One of 10 crystals that contain tellurium is wanted whose effective electron mass is 0.390 mₑ within 0.030 mₑ. The effective electron mass comes from HISS runs in the unnamed code, one crystal per run.

The candidates and their minimum direct gaps, as obtained in earlier calculations:

```json
[
  {"candidate": "ScCuTe2 (I-42d)", "minimum direct gap (eV)": 2.3},
  {"candidate": "Mg2GaAgTe4 (I-42m)", "minimum direct gap (eV)": 2.6},
  {"candidate": "MgAg2SnTe3S (Cc)", "minimum direct gap (eV)": 1.2},
  {"candidate": "YCuTe2 (I-42d)", "minimum direct gap (eV)": 2.5},
  {"candidate": "NaZn2AlTe4 (I-42m)", "minimum direct gap (eV)": 2.5},
  {"candidate": "ZnCd3Te4 (P3m1)", "minimum direct gap (eV)": 2.0},
  {"candidate": "Zn2AlAuTe4 (I-42m)", "minimum direct gap (eV)": 2.1},
  {"candidate": "Zn2AlAgTe4 (I-42m)", "minimum direct gap (eV)": 2.4},
  {"candidate": "Ag2HgSnTe3S (Cc)", "minimum direct gap (eV)": 0.7},
  {"candidate": "Be4CdTe5 (I-4m2)", "minimum direct gap (eV)": 2.7}
]
```

Among crystals that contain tellurium, a larger minimum direct gap has mostly gone with a larger effective electron mass in earlier results, and the search uses this.

We start with Mg2GaAgTe4 and obtain 0.174 mₑ. Too low, so next comes a crystal with a larger minimum direct gap: Be4CdTe5, at 2.7 eV. It gives 0.370 mₑ. It meets the target 0.390 mₑ, and the search ends with this crystal.